Electron affinity of SiO2 (P3_121) as a function of thickness of a film with (0001) faces

The electron affinity of SiO2 (P3_121) was to be brought to 4.645 eV, within 0.009 eV, by choice of the thickness of a film with (0001) faces. The runs used PBEsol in VASP. The set of settings was fixed in advance at 5.5, 9.1, 12.7 and 16.4 Å, so runs could be made at these values only.

The first run, at 5.5 Å, gave 4.780 eV.

With the first run already at the end of the available settings and its result too high, only one side was left to search. The run at 12.7 Å followed and gave 4.641 eV. That met the target of 4.645 eV within the tolerance, so the search stopped.